At which pressure does LaC2 (I4/mmm) have a product of resistivity and mean free path of 12.25 ×10⁻¹⁶ Ω m², within 0.03 ×10⁻¹⁶ Ω m²? Calculations with PBE in VASP 6.6.1 provide the answer. We cannot choose the setting freely, because runs are possible only at 0, 2, 4, 6 and 8 GPa.

A first calculation at 0 GPa yields 12.53 ×10⁻¹⁶ Ω m².

Since the first run, made at the end of the range, gave a value that was too high, every setting that could lower it lies on the same side. We take 4 GPa next and find 12.24 ×10⁻¹⁶ Ω m².

This result is close enough to the target of 12.25 ×10⁻¹⁶ Ω m², and the search stops after two runs.